Crystals that contain potassium with a chosen band gap

Which of these 12 crystals that contain potassium has a band gap of 2.6 eV, within 0.2 eV? The band gap is calculated with revTPSS in VASP, one candidate at a time. The structures used here come from an earlier relaxation with PBE.

For every candidate, the mean atomic mass is known in advance. Here it is:

| candidate | structure | mean atomic mass (u) |
|---|---|---|
| K2ZrZnSe4 | F-43m | 69 |
| KScTi2O6 | P4/mmm | 28 |
| KGaF4 | I-4m2 | 31 |
| K2AlAuI6 | P4/mmm | 106 |
| KTi2BiO6 | P4/mmm | 44 |
| K2TaNbS6 | P4/mmm | 54 |
| K2Na3Ag3Se4 | Cm | 66 |
| KLaMgMoO6 | F-43m | 39 |
| KLiTaNbO6 | R3 | 42 |
| RbK3SeS4 | R3m | 46 |
| KSn4P3O12 | R3c | 40 |
| KLaSn2O6 | P4/mmm | 51 |

The choice here is guided by earlier results for crystals that contain potassium, where a higher mean atomic mass has mostly come with a smaller band gap.

Starting with RbK3SeS4, the calculation gives 1.4 eV. That is too low, so the next candidate has a lower mean atomic mass: KGaF4, with 31 u. It gives 5.6 eV. Drawing a straight line through the two latest results, the target should lie near a mean atomic mass of 42 u. The closest remaining candidate is KLiTaNbO6 (42 u), which yields 2.6 eV. The result falls within the tolerance, so this crystal is the answer and no more candidates need checking.